**On the pressure required for a prescribed volume per atom of TiO2 (I4_1/amd)**

Using LAMMPS at the Buckingham level, we search for the pressure at which the volume per atom of TiO2 (I4_1/amd) equals 11.139 Å³ within 0.010 Å³. Calculations could be carried out only at 0, 1.5, 3 and 4.5 GPa.

We begin at 4.5 GPa, which gives 11.045 Å³. The value obtained so far is too low. Since pressure lowers the volume per atom, the next run used 1.5 GPa, which gave 11.235 Å³. A linear estimate from the last two runs gives about 3.0 GPa. The nearest setting that can be used is 3 GPa, yielding 11.139 Å³. This value lies within the tolerance, and the search therefore ends after three runs.